# Finding a target formation energy among crystals that contain lutetium

Target: a formation energy of -3.39 eV/atom, within 0.10 eV/atom. Candidates: 12 crystals that contain lutetium. Method: PBEsol in VASP, one calculation at a time. From earlier calculations, the volume per atom is known for every candidate. It is listed below.

| candidate | volume per atom (Å³) |
|---|---|
| LuYSi2O7 (C2/c) | 12.777 |
| Lu2CuO4 (I4/mmm) | 11.637 |
| Lu2Zn17 (R-3m) | 14.992 |
| LuVO3 (cubic perovskite) | 10.484 |
| LuAl3 (P6_3/mmc) | 18.146 |
| Lu4Sb2AsP (P2/m) | 23.939 |
| Lu2Pd2Si (P4/mbm) | 18.949 |
| LaLuAl2O6 (R32) | 10.321 |
| LiLu4AlS8 (F-43m) | 21.953 |
| BaLu2Ta (P-6m2) | 27.735 |
| Lu2Y (R-3m) | 28.642 |
| Lu4MgHgS8 (F-43m) | 23.258 |

Earlier data on crystals that contain lutetium help here. Those with a larger volume per atom tend to have a higher formation energy. So the volume per atom points to the next candidate.

Lu4Sb2AsP is calculated first. It gives -1.25 eV/atom.

Too high. Next comes a crystal with a smaller volume per atom, LuYSi2O7 (12.777 Å³). Result: -3.32 eV/atom.

LuYSi2O7 reaches the target with -3.32 eV/atom.